For Al3AsP2 (P3m1), I look for the strain along [0001] under uniaxial stress at which the mean nearest-neighbour distance comes to 2.391 Å, within 0.001 Å, using PBE in GPAW. Keep in mind that the setup allows -1, -0.5, 0, +0.5 and +1 % and nothing else.

I start at 0 % and get 2.401 Å. At this point the result is too high, and stretching a crystal usually moves its atoms apart. That points to −0.5 %, and the run there gives 2.396 Å.

The linear estimate from the last two runs puts the target at about −1.00 %. At −1 %, the closest setting I can use, the value is 2.392 Å. That is within the tolerance, and the search stops here.